### A screen of crystals that contain gallium for a desired effective hole mass

Among 12 crystals that contain gallium, the search is for a crystal with an effective hole mass of 1.71 mₑ, within 0.01 mₑ, and the candidates are taken one by one and calculated with PBE+D3(BJ) using GPAW. The geometries were not relaxed anew here, but taken from an earlier relaxation with PBEsol. As a starting point, the table below collects the minimum direct gap of each candidate, as obtained in earlier calculations.

| candidate | structure | minimum direct gap (eV) |
|---|---|---|
| AlGaInP3 | P3m1 | 1.182 |
| Al2GaAs3 | Cc | 1.481 |
| Al3GaSb3As | Cm | 0.459 |
| Ga2HgS4 | I-4 | 1.752 |
| GaInCu2S4 | I-4 | 0.462 |
| AlGa2As2P | C2 | 1.347 |
| AlGaInN3 | Cc | 1.773 |
| ZnGa2Se4 | I-4 | 1.575 |
| Ga2HgSe4 | I-4 | 1.066 |
| GaIn3P4 | Pmm2 | 0.825 |
| AlGa2As2P | P3m1 | 1.148 |
| GaInO3 | R-3 | 1.894 |

Previous results for crystals that contain gallium suggest a common trend: where the minimum direct gap is larger, the effective hole mass is mostly larger as well, and the search draws on this.

The search begins with Al3GaSb3As, whose effective hole mass comes out as 0.14 mₑ. This falls short of the target, and the search therefore turns to a crystal with a larger minimum direct gap, namely GaInO3 (1.894 eV). Its result is 1.71 mₑ. With this result, the crystal in question is identified as the one that was sought, after two runs in total.